Strain along the line at right angles to a shortest lattice vector under uniaxial stress as a handle on the film height of GeSb2Se4 (single layer)

We look for the strain along the line at right angles to a shortest lattice vector under uniaxial stress at which GeSb2Se4 (single layer) has a film height of 10.195 Å, within 0.010 Å, using LDA in CP2K 2026.2. The set of possible settings is limited to -2, -1, 0, +1 and +2 %.

At 0 %, the first result is 10.248 Å.

The result lies too high. A single run shows no direction, so we add one at +2 %, giving 10.166 Å.

From the last two runs, a linear estimate places the target at about +1.3 %. At +1 %, the nearest available setting, we obtain 10.214 Å.

No setting meets the target of 10.195 Å. The neighbouring settings +1 % and +2 % give results on either side of it, but neither falls within the tolerance. The closer one is +1 %, with 10.214 Å. A straight line between the two results reaches the target at about +1.4 %.